Among 14 crystals that contain carbon, one with a band gap of 2.17 eV, within 0.10 eV, was to be found. Candidates were calculated one at a time with PBEsol in the unnamed plane-wave code. Known values of the mean atomic mass for all candidates are listed below.

| candidate | mean atomic mass (u) |
|---|---|
| AlV4C3 (P6_3/mmc) | 33.35 |
| B4C (Cm) | 11.05 |
| KCdCO3F (P-6c2) | 32.93 |
| Al3BC (P6_3/mmc) | 20.75 |
| HfC (NiAs type) | 95.25 |
| Mg2C3 (C2/m) | 16.93 |
| CaC2 (Immm) | 21.37 |
| Ta4C3 (R3m) | 108.55 |
| WC (WC type) | 97.93 |
| SnC (rock salt) | 65.36 |
| KCdCO3F (P-6m2) | 32.93 |
| SiC (P6_422) | 20.05 |
| TaC (rock salt) | 96.48 |
| C3N4 (R3m) | 13.15 |

Among crystals that contain carbon, earlier results indicate that the band gap is mostly smaller where the mean atomic mass is higher. This served as a guide in the search.

A value of 1.92 eV was obtained for KCdCO3F (P-6m2), the first candidate.

Too low, so the search moved to a lower mean atomic mass, choosing CaC2 at 21.37 u. It gave 2.17 eV.

A value of 2.17 eV was obtained for CaC2, which meets the target of 2.17 eV. Two runs were needed in all.